We have 12 crystals that contain nitrogen to choose from. We want one with a minimum direct gap of 4.029 eV, give or take 0.200 eV. Each candidate is calculated in turn with MS2 in GPAW 26.7.0. Before these calculations, the structures had been relaxed with PBEsol.

Here is the mean atomic mass of each candidate. These values are already known.

\begin{tabular}{lr}
\hline
candidate & mean atomic mass (u) \\
\hline
Sc2AlInN4 (P4/mmm) & 36 \\
BN (wurtzite) & 12 \\
YInN2 (Pm) & 58 \\
ScAl4InN6 (P3m1) & 29 \\
GaN (zinc blende) & 42 \\
MgSiN2 (I-42d) & 20 \\
MgSiN2 (Pna2\_1) & 20 \\
ScInN2 (R-3m) & 47 \\
TaNbN2 (Imm2) & 75 \\
Al5C3N (P6\_3/mmc) & 21 \\
Sr2IN (R-3m) & 79 \\
SrVN2 (P2\_1/c) & 42 \\
\hline
\end{tabular}

We can lean on earlier results for crystals that contain nitrogen. In those, crystals with a higher mean atomic mass mostly had a smaller minimum direct gap. The choice follows this trend.

First candidate: SrVN2. Its minimum direct gap is 0.570 eV.

This is too low, so we go to a crystal with a lower mean atomic mass. That is MgSiN2 (I-42d), with 20 u. Its result is 4.024 eV.

The search is over after two runs: this crystal is the one we were looking for.